**Matching a target volume per atom within a set of crystals of space group Imm2**

This search examines 11 crystals of space group Imm2 for a volume per atom of 27.951 Å³, with a tolerance of 0.700 Å³. Each candidate is calculated individually with MACE-MPA-0+D3(BJ), using MACE 0.3.16.

Known values of the mean atomic mass are listed for each candidate in the table below.

| candidate | mean atomic mass (u) |
|---|---|
| AlIn4As5 | 86 |
| Ga2InN3 | 49 |
| Al2SnPbO6 | 48 |
| YTiAl2O6 | 29 |
| GaIn3AsP3 | 73 |
| ScPb2BiO6 | 76 |
| YScAl2O6 | 28 |
| SiGeSn2O8 | 39 |
| Zn4CdTe4S | 92 |
| Mo2TeSe3 | 93 |
| Zn4CdTeSe4 | 82 |

For crystals of space group Imm2, earlier results indicate that the volume per atom is mostly larger where the mean atomic mass is higher. This trend is used to choose the next candidate.

Starting with SiGeSn2O8, one obtains a volume per atom of 10.542 Å³. As the result falls short of the target, the next candidate should have a higher mean atomic mass. Zn4CdTe4S, at 92 u, is chosen and yields 27.739 Å³. Accordingly, this is the crystal sought, and the search is concluded.